### A crystal with a chosen ionisation energy among films with (110) faces

I looked for a crystal with an ionisation energy of 5.704 eV, within 0.100 eV, among 11 films with (110) faces, working through them one at a time with HSE06 in VASP. I should add that the structures used here had already been relaxed with LDA.

The table below lists the band gap of each candidate, taken from earlier calculations.

```
candidate,crystal structure,film,band gap (eV)
ZnGeAs2(110),–,"8 Å, As at the surface",0.940
Zn2Ge2As3P(110),–,"8 Å, P at the surface",1.031
BeSe(110),zinc blende,5.4 Å,2.627
LuYN2(110),P4/mmm,9.5 Å,1.137
Zn2Ge2BiAs3(110),–,"8 Å, Bi at the surface",0.622
CdTe(110),zinc blende,11.4 Å,2.194
ZnSe(110),zinc blende,7.9 Å,3.144
CdO(110),zinc blende,10.6 Å,1.483
ScInN2(110),P4/mmm,6.8 Å,0.763
InSb(110),zinc blende,13.7 Å,1.261
AlP(110),zinc blende,9.6 Å,1.674
```

Since earlier results for films with (110) faces show that a larger band gap mostly comes with a higher ionisation energy, I let this guide the choice.

My first choice was ZnSe(110), and its ionisation energy turned out to be 6.268 eV. To bring the value down, the next candidate needed a smaller band gap, so I took BeSe(110) (2.627 eV), which gave 6.657 eV. Contrary to the rule of thumb, BeSe(110) took the value further from the target, which shows that the band gap does not decide everything. The search went on nonetheless. Since the result was above the target, I moved to CdTe(110), with a smaller band gap of 2.194 eV, and got 5.689 eV. That matches 5.704 eV, so this crystal is the one the search was after.